The question is which pressure brings the mean nearest-neighbour distance of SrEuTi2O6 (I-42m) to 2.086 Å, within 0.001 Å. Each run uses PET-OMat-S in UPET 0.3.1. Only the settings 0, 2, 4 and 6 GPa are available for runs.

A first calculation at 0 GPa yields 2.103 Å. The current value is too high. As pressure usually brings the atoms closer together, the search steps to 2 GPa and obtains 2.094 Å.

The last two runs, joined by a straight line, point to about 3.8 GPa. 4 GPa is the closest available and gives 2.086 Å. The result lies within tolerance, and the search is complete after three runs.